Out of 9 crystals of two elements, one with a band gap of 6.805 eV is sought, within 0.200 eV. Each candidate is calculated in turn with QSGW in VASP. Before these calculations, the structures had been relaxed with r2SCAN+rVV10.

The known mean atomic masses of the candidates are listed below.

```
candidate	structure	mean atomic mass (u)
BN	zinc blende	12.41
ZrS2	P6_3mc	51.78
BN	P6_3/mmc	12.41
GeSe	Pnma	75.80
SnC	P6_3/mmc	65.36
BN	NiAs type	12.41
PtS2	P6_3mc	86.40
CoCl2	R-3m	43.28
TiS2	P6_3mc	37.33
```

For crystals of two elements, earlier results show that the band gap is mostly smaller where the mean atomic mass is higher. This helps in choosing which candidate to try.

The search starts with GeSe, which gives 1.456 eV.

The result is below the target. A crystal with a lower mean atomic mass is next, BN (zinc blende) at 12.41 u, and it gives 6.755 eV.

This crystal is the one that was looked for, and the search ends after two runs.